Our question is simple to state: what pressure brings the density of ZnGe4S5 (I4/mmm) to 4.987 g/cm³, to within 0.020 g/cm³? Calculations with PBEsol in VASP will tell us. Runs are available at 0, 2, 4 and 6 GPa and at no other settings.

Starting at 2 GPa, the calculation returns 4.769 g/cm³. A value that is too low can be corrected with some basic physics: pressure raises the density. So we move to 4 GPa. This gives 4.889 g/cm³.

From a linear estimate through the last two runs we get about 5.6 GPa, so we run at the nearest available setting, 6 GPa. It gives 5.000 g/cm³. This result is close enough to the target, so the search stops after three runs.